The goal is the strain along [111] under uniaxial stress at which CdS (zinc blende) has a mean nearest-neighbour distance of 2.5473 Å, to within 0.0005 Å. Runs use AM05 in SIESTA 5.4.2. Runs are restricted to -1, 0, +1 and +2 %, and no other settings can be requested.

Starting at 0 %, the result is 2.5432 Å. The current result is too low, and stretching a crystal usually moves its atoms apart. The search therefore moves to +1 % and obtains 2.5453 Å. A straight line through the two latest runs hits the target near +2.0 %, so the next run is at +2 %. It gives 2.5475 Å. With this result inside the tolerance, the search is complete.